This section determines the strain along [0001] under uniaxial stress at which GaN (wurtzite) has an elastic constant C12 of 141.3 GPa, within 0.6 GPa, using PBEsol in Quantum ESPRESSO 7.5. Calculations can only be run at -3.6, -2.4, -1.2 and 0 %.

With the first setting, 0 %, the value is 129.8 GPa. Because the opening run already used the outermost setting and came out too low, the search could move in one direction only. The next run used -2.4 %, with the result 137.7 GPa. From a linear estimate through the last two runs, the target lies at about -3.5 %. The closest setting, -3.6 %, gives 141.5 GPa. That is close enough to 141.3 GPa, so the search stops after three runs.

The table below gives every run in the order of execution.

| strain (%) | C12 (GPa) |
|---|---|
| 0 | 129.8 |
| -2.4 | 137.7 |
| -3.6 | 141.5 |